We now ask at which biaxial strain in the (001) plane the band gap of Cs2PtCl6 (Fm-3m) reaches 3.370 eV, to within 0.004 eV, and we answer this with calculations using HSE06@PBE in GPAW 26.7.0. Before these calculations were made, the crystal structures had been relaxed with a different method, PBEsol. The calculations, however, can be carried out only at -1.5, -0.75, 0, +0.75 and +1.5 %, so any answer has to come from among these settings.

The search opens with a run at -1.5 %, which gives 3.329 eV.

A value that is too low at an end of the range tells us which way to go, since settings exist on one side only. The next step is 0 %, and this run gives 3.410 eV.

If we draw a straight line through the last two results, it meets the target at roughly -0.74 %. We therefore run at -0.75 %, the closest setting available, and obtain 3.371 eV.

That falls within the tolerance, so no further runs are needed, and the search is complete after three runs.

It is helpful to see the whole sequence at once, so the table below gives each run described above in the order in which it was carried out.

```
strain (%)  band gap (eV)
-1.5                3.329
0                   3.410
-0.75               3.371
```